Among 14 crystals of three elements, we search for one with a longitudinal speed of sound of 5.33 km/s within 0.10 km/s, calculating each candidate separately with MACE-MPA-0 in MACE 0.3.16. For each candidate, the mean nearest-neighbour distance was already available from earlier calculations:

```json
[
  {"candidate": "HfSn3Te8 (R-3m)", "mean nearest-neighbour distance (Å)": 2.939},
  {"candidate": "Li2ZnO2 (P2_1/c)", "mean nearest-neighbour distance (Å)": 1.934},
  {"candidate": "SnPb2Se3 (P-3m1)", "mean nearest-neighbour distance (Å)": 3.072},
  {"candidate": "GaAu5P (P4/mmm)", "mean nearest-neighbour distance (Å)": 2.715},
  {"candidate": "ZnSn4Te5 (I4/mmm)", "mean nearest-neighbour distance (Å)": 3.048},
  {"candidate": "Hf3TiC4 (Pm-3m)", "mean nearest-neighbour distance (Å)": 2.298},
  {"candidate": "Ir3RuO8 (Immm)", "mean nearest-neighbour distance (Å)": 1.980},
  {"candidate": "ZrNiF6 (Fm-3m)", "mean nearest-neighbour distance (Å)": 2.013},
  {"candidate": "Fe2PdPt (C2/m)", "mean nearest-neighbour distance (Å)": 2.677},
  {"candidate": "MnFe2Ni (P3m1)", "mean nearest-neighbour distance (Å)": 2.446},
  {"candidate": "NiCu4Sn (C2)", "mean nearest-neighbour distance (Å)": 2.590},
  {"candidate": "GaIn5N6 (Pmm2)", "mean nearest-neighbour distance (Å)": 2.112},
  {"candidate": "ZrHf3O8 (P1)", "mean nearest-neighbour distance (Å)": 2.082},
  {"candidate": "Fe4CoNi3 (R3m)", "mean nearest-neighbour distance (Å)": 2.527}
]
```

Earlier results for crystals of three elements show that those with a larger mean nearest-neighbour distance mostly have a lower longitudinal speed of sound. This was used to guide the choice of the next candidate.

1. The first candidate is Hf3TiC4, and its longitudinal speed of sound comes out as 7.01 km/s.
2. Since the value is too high, the next candidate is Fe2PdPt, with a larger mean nearest-neighbour distance of 2.677 Å. Its result is 4.81 km/s.
3. From a straight line through the last two results, the target should lie at a mean nearest-neighbour distance of about 2.587 Å. NiCu4Sn, at 2.590 Å, is the nearest of those left and gives 4.47 km/s.
4. The result of NiCu4Sn goes against the rule of thumb and lies further from the target, so the mean nearest-neighbour distance does not explain everything. The search continues. Since the value is too low, the next candidate is MnFe2Ni, with a smaller mean nearest-neighbour distance of 2.446 Å. Its result is 5.31 km/s.

The search stopped here, since this crystal gives the required value within the tolerance.